For PbTe (rock salt), we want the thickness of a film with (110) faces at which its minimum direct gap equals 1.041 eV within 0.020 eV. Runs with PBE in Quantum ESPRESSO settle this. The settings available for the runs were 4.6, 9.3, 13.9 and 18.6 Å, and no others.

We start at 13.9 Å, which gives 0.927 eV.

This is too low, but a single point does not show the direction, so we make a second run at 4.6 Å. The result is 1.263 eV.

Since the results at 4.6 Å and 13.9 Å bracket the target, the next run is at 9.3 Å, in between. The result is 1.040 eV.

That is close enough to the target of 1.041 eV, and the search stops after three runs.